Target: a volume per atom of 15.116 Å³ for Zr2TiMoSi8 (P2), within 0.010 Å³. Parameter: strain along [100] under uniaxial stress. Method: PBE in VASP. Settings other than -1, 0, +1 and +2 % cannot be run.

At 0 %, the calculated value is 15.196 Å³. The last value is too high. Because stretching a crystal usually gives it more volume, the search moves to -1 %. The result there is 15.122 Å³. The deviation from the target is within the tolerance, which ends the search.